The aim is to find the biaxial strain in the (0001) plane at which the minimum direct gap of Sr2IBrCl2 (R3m) reaches 4.33 eV, within 0.01 eV. This is determined by calculations with PBE in VASP. Runs can be performed at 0, +1.2, +2.4 and +3.6 %, and at no other setting.

The first run, at 0 %, gives 4.24 eV. The first run used the extreme setting at one end of the available range, and its value was already too low. Only settings on one side of it could therefore raise the value, and the next run used +1.2 %, which gave 4.30 eV. Moving further in the same direction, the next run at +3.6 % gives 4.41 eV, since the last step was not sufficient. A linear estimate based on the last two runs points to about +1.9 %, and the nearest available setting, +2.4 %, yields 4.35 eV. Neither +1.2 % nor +2.4 % gives a result within the tolerance of the target value, although the target of 4.33 eV lies between their results and no setting lies between them. The best available result is 4.35 eV, at +2.4 %. By linear interpolation, the target would be reached near +1.9 %.

Table of all runs, listed in the order in which they were carried out:

```
strain (%)  minimum direct gap (eV)
0                              4.24
1.2                            4.30
3.6                            4.41
2.4                            4.35
```